Goal: find the biaxial strain in the (110) plane at which the volume per atom of Ru2SiGe (P4/mmm) reaches 13.56 Å³, within 0.03 Å³. Calculations with PBE in CP2K. The available settings are -2, -1, 0, +1 and +2 %, and no others can be run.

At 0 % the result is 13.42 Å³. As stretching a crystal usually gives it more volume, a value that is too low calls for a step toward +1 %. That run gives 13.55 Å³. This is within tolerance of the target, so the search ends.